The density of TaC (rock salt) depends on the biaxial strain in the (110) plane. The setting at which it reaches 14.64 g/cm³, within 0.02 g/cm³, is located here by calculations with HSE06 in the unnamed code. The available settings are restricted to -1.5, -1, -0.5 and 0 %, and no intermediate values can be computed.

The first run, at 0 %, gives 14.55 g/cm³. At this stage the result is too low. It is known that stretching a crystal usually lowers its density, and the search therefore moves to -1 %, where the value is 14.75 g/cm³. A linear estimate from the last two results places the target near -0.45 %. The run is therefore made at -0.5 %, the closest setting available, and yields 14.65 g/cm³. The deviation from the target is within the tolerance, and the search ends here.